The question here is the biaxial strain in the (110) plane at which ZrTi3O8 (P-4m2) attains a density of 4.198 g/cm³, within 0.009 g/cm³, and it is answered by calculations with r2SCAN in VASP. Runs could be performed at -3.6, -2.4, -1.2 and 0 % and at no other settings.

The first run, at 0 %, gives 4.124 g/cm³. The value so far was too low. Since stretching a crystal usually lowers its density, the next run moved to -2.4 %, which gave 4.215 g/cm³. With the target bracketed by the runs at -2.4 % and 0 %, the next choice is -1.2 %. It gives 4.168 g/cm³. In the end, none of the available settings is suitable. The target of 4.198 g/cm³ sits between the results of -2.4 % and -1.2 %, neither of which is close enough. The best available is -2.4 %, at 4.215 g/cm³, while linear interpolation points to about -2.0 %.

For reference, the following table gathers every run described above in the sequence in which it was made.

| strain (%) | density (g/cm³) |
|---|---|
| 0 | 4.124 |
| -2.4 | 4.215 |
| -1.2 | 4.168 |